So for BeF2 (P6_222), we're looking for the share of Be replaced by Zn where the density comes out at 2.11 g/cm³, within 0.02 g/cm³. The runs are PBEsol, done in Quantum ESPRESSO. The choices are 0, 33.3, 66.7 and 100 %. Those are the only settings we can run.

Let's begin at 100 %. We get 2.56 g/cm³.

The first run used the extreme setting. Its value came out too high. That leaves one direction. We try 66.7 % and get 2.53 g/cm³.

We're closer, but not there yet. Keep going, to 0 %. That gives 2.11 g/cm³.

This one is within the tolerance. So we are finished. It took three runs.

This table collects the runs we just went through, in order.

| share replaced (%) | density (g/cm³) |
|---|---|
| 100 | 2.56 |
| 66.7 | 2.53 |
| 0 | 2.11 |